# Biaxial strain in the (001) plane as a control parameter for the density of HfO2 (I4_1/amd)

The question is at which biaxial strain in the (001) plane the density of HfO2 (I4_1/amd) reaches 8.417 g/cm³, within 0.007 g/cm³. We answer it with PBEsol calculations in VASP 6.6.1. Each run must use one of the settings -1, -0.5, 0, +0.5 and +1 %. Other settings are not available.

We start at +1 % and obtain 8.403 g/cm³. Known from physics: stretching a crystal usually lowers its density. With the current value too low, the search moves to 0 % and obtains 8.467 g/cm³. The target is enclosed by the runs at 0 % and +1 %. We therefore take +0.5 %, between the two, and obtain 8.436 g/cm³. The search ends without a match. The settings +0.5 % and +1 % are neighbours, and the target of 8.417 g/cm³ lies between their results, but neither result is within the tolerance. The closer of the two is +1 %, with 8.403 g/cm³. A straight line between the two results reaches the target at about +0.79 %.

The table below lists every run described above, in the order in which it was made.

| strain (%) | density (g/cm³) |
|---|---|
| 1 | 8.403 |
| 0 | 8.467 |
| 0.5 | 8.436 |